Sought: the strain along [111] under uniaxial stress that gives EuTe (rock salt) a uniaxial stress of 0.80 GPa, within 0.08 GPa. All runs were made with PBEsol in VASP 6.6.1. No settings other than -2, -1, +1 and +2 % were considered in the calculations.

A first run is made at +1 %. It gives 0.42 GPa.

The next run used +2 %, which gave 0.85 GPa. This setting was chosen on the side indicated by physics, since more stretching needs more tensile stress and the preceding value was too low.

This value lies within the tolerance, so the search was concluded after two runs.